Density screening of crystals of space group I-4m2 that contain oxygen

We calculate the density of 12 crystals of space group I-4m2 that contain oxygen one by one with SevenNet-l3i5 in SevenNet until one lands within 0.100 g/cm³ of 3.815 g/cm³. Each candidate's mean atomic mass is already known and appears below.

\begin{tabular}{lr}
\hline
candidate & mean atomic mass (u) \\
\hline
ZrHfO4 & 55.62 \\
Hf2TiSiO8 & 46.74 \\
NbBiO4 & 60.98 \\
ZrTiSi2O8 & 26.94 \\
ZrHfSi2O8 & 37.82 \\
TiVO4 & 27.13 \\
SiO2 & 20.03 \\
YTaSi2O8 & 37.83 \\
LaTaSi2O8 & 42.00 \\
NbCrO4 & 34.82 \\
La3Ti2N3O4 & 51.54 \\
ScTaSi2O8 & 34.17 \\
\hline
\end{tabular}

Earlier results for crystals of space group I-4m2 that contain oxygen show that a higher mean atomic mass mostly goes with a higher density. This guides the choice of the next candidate.

The search begins with ScTaSi2O8. Its density comes out at 5.328 g/cm³.

That is too high, so the next candidate has a lower mean atomic mass: SiO2, at 20.03 u. It gives 1.556 g/cm³.

A linear estimate places the target at about 28.50 u in mean atomic mass, so we run TiVO4, whose mean atomic mass of 27.13 u is nearest. The result is 3.883 g/cm³.

TiVO4 lands at 3.883 g/cm³, within tolerance, and ends the search after three runs.